# Crystals of space group R3m that contain arsenic with a specified bulk modulus

This section searches 14 crystals of space group R3m that contain arsenic for a bulk modulus of 60.5 GPa within 2.0 GPa, calculating one candidate after another with PET-OMat-S+D3(BJ) in UPET 0.3.1. Values of volume per atom for the candidates, from earlier calculations:

| candidate | volume per atom (Å³) |
|---|---|
| BiAsTe2Se | 28.576 |
| In2AsP | 27.047 |
| AlInBiAs | 30.291 |
| Al7Sb3As4 | 25.407 |
| Ga4In3As7 | 25.372 |
| Al4As3P | 22.109 |
| Mg2AsI | 30.545 |
| AlIn4Sb3As2 | 31.228 |
| As2Te2Se | 25.530 |
| Ga7Sb3As4 | 25.436 |
| Cd2AsI | 33.043 |
| AlIn3Sb3As | 31.757 |
| Al5As2P3 | 21.224 |
| In7Sb3As4 | 31.301 |

Earlier results for crystals of space group R3m that contain arsenic show that those with a larger volume per atom mostly have a lower bulk modulus. This guides the choice of the next candidate.

Calculation begins with Cd2AsI, which gives 25.6 GPa. Since the value lies below the target, Ga4In3As7 is chosen for its smaller volume per atom of 25.372 Å³. It yields 59.5 GPa. Ga4In3As7 meets the target with 59.5 GPa.